Finding a crystal with a target elastic constant C13 among crystals that contain zinc

Using MACE at the MACE-MPA-0+D3(BJ) level, I search 13 crystals that contain zinc for an elastic constant C13 of 102.4 GPa, with a tolerance of 4.0 GPa, calculating one candidate at a time.

The formation energy of each candidate is known from earlier calculations and is listed in the table below.

| candidate | formation energy (eV/atom) |
|---|---|
| Zn2AlGa3O8 (R-3m) | −2.20 |
| MgZn4Cd3O8 (P3m1) | −1.54 |
| Zn3Hg3SeS5 (P3m1) | −0.48 |
| ZnS (wurtzite) | −0.87 |
| ZnHg2Te2S (P3m1) | −0.18 |
| ZnSiO3 (R3m) | −1.85 |
| Mg2Zn3HgS6 (P3m1) | −0.95 |
| ZnSe (wurtzite) | −0.69 |
| ZnSnSe2 (R3m) | −0.42 |
| MgZn5O6 (R3) | −1.79 |
| Zn4SiGeSn2O12 (R3) | −1.86 |
| ZnSnTe2 (R3m) | −0.21 |
| HfZnAl2O6 (P-3m1) | −2.87 |

I guide the selection by a trend seen in earlier results for crystals that contain zinc: a higher formation energy mostly comes with a lower elastic constant C13.

A first calculation for Zn4SiGeSn2O12 yields 127.9 GPa. The value lies above the target, so I select MgZn4Cd3O8, with a higher formation energy of −1.54 eV/atom. I find 88.5 GPa. A linear estimate from the last two points gives a formation energy of about −1.65 eV/atom. I therefore calculate MgZn5O6, with −1.79 eV/atom the closest remaining, and get 102.4 GPa. This crystal is the one sought, as its value is close enough to 102.4 GPa to meet the tolerance.